The aim is to find the pressure at which the density of AlB3N4 (R3m) reaches 2.442 g/cm³, within 0.008 g/cm³. This is determined by a series of rVV10 calculations in the unnamed code. Within this study, a crystal can be evaluated at 0, 0.5, 1 and 1.5 GPa only.

The initial setting is 0 GPa. This gives 2.417 g/cm³. So far the value is too low. It is known that pressure raises the density. The search therefore moves to 0.5 GPa, and the result is 2.457 g/cm³. Although 2.442 g/cm³ lies between the results for 0 GPa and 0.5 GPa, which are adjacent among the available settings, neither result falls within the tolerance. Of the two, 0.5 GPa comes closest, with 2.457 g/cm³. Interpolating linearly gives an estimate of about 0.31 GPa.